## Finding the biaxial strain in its plane at which Li4I2O (single layer) reaches a target minimum direct gap

The aim is to find the biaxial strain in its plane at which Li4I2O (single layer) has a minimum direct gap of 5.082 eV, within 0.006 eV. Each run is an MS2 calculation in GPAW 26.7.0. Before these calculations, all structures were relaxed with PBEsol. Only the settings 0, +0.75, +1.5 and +2.25 % are available for runs.

The search begins at 0 %, which gives 5.209 eV. Because the first run sat at the edge of the range and its value was too high, the search can only move in one direction. +0.75 % is next and yields 5.173 eV. A straight line through the last two runs reaches the target at about +2.65 %. The nearest available setting is +2.25 %, which gives 5.082 eV. That meets the target of 5.082 eV. Search complete.